### On the pressure at which Si5Ge3 (Cmm2) attains a set lattice parameter b

For Si5Ge3 (Cmm2), the pressure is varied until the lattice parameter b equals 7.69 Å within 0.01 Å. All runs use CHGNet 0.3.0 in the chgnet package. Runs are restricted to the settings 0, 2, 4 and 6 GPa.

The first run is made at 0 GPa. Result: 7.86 Å. The value so far is too high. Since pressure usually shortens the lattice parameters, 4 GPa was run next. It gave 7.74 Å. The last two runs, joined by a straight line, point to about 5.7 GPa. At 6 GPa, the nearest available, 7.69 Å is obtained. The target of 7.69 Å is met within the tolerance. The search is complete after three runs.